The question here is which of 11 crystals of space group P-3m1 has a minimum direct gap of 0.573 eV, within 0.060 eV. The minimum direct gap is calculated with r2SCAN+rVV10 in VASP, for one candidate at a time. Earlier calculations provide the formation energy for every candidate, as collected below.

```
candidate  formation energy (eV/atom)
GeSnO4                        -1.6444
Ga2Ge2O5                      -1.3092
SiGe3                          0.0181
CaAg2S2                       -1.0731
Pb3Te2Se                      -0.5505
Lu2Ge2O5                      -2.2884
In2Ge2S5                      -0.5393
Zr2SN2                        -2.0892
TiPtS4                        -1.0426
GeSnS4                        -0.4349
GeSnSe4                       -0.2841
```

Earlier results for crystals of space group P-3m1 show that those with a higher formation energy mostly have a smaller minimum direct gap. This guides the choice among the candidates.

The search starts with Lu2Ge2O5, and the result is 0.983 eV.

As the last result is too high, we move to GeSnO4, whose formation energy is higher at -1.6444 eV/atom, and obtain 2.706 eV.

With GeSnO4 the result moves away from the target rather than towards it. The formation energy is thus not all that matters, though it still guides the further search. Being too high, this points towards a higher formation energy. The candidate SiGe3, with a formation energy of 0.0181 eV/atom, gives 0.572 eV.

With this value inside the tolerance, the crystal in question has been found.